## Search over biaxial strain in the (0001) plane for a prescribed mean nearest-neighbour distance of WMoSeS3 (P3m1)

Objective: find the biaxial strain in the (0001) plane at which the mean nearest-neighbour distance of WMoSeS3 (P3m1) reaches 2.406 Å within 0.001 Å. Each run is a SevenNet-l3i5+D3(BJ) calculation in SevenNet 0.13.0. Runs are available only at the following settings: -4.5, -3, -1.5 and 0 %.

Starting at -1.5 %, the result is 2.420 Å. As stretching a crystal usually moves its atoms apart, a value that is too high indicates on which side to continue. The next run uses -4.5 % and yields 2.407 Å. The result agrees with the target of 2.406 Å within the tolerance. The search is complete after two runs.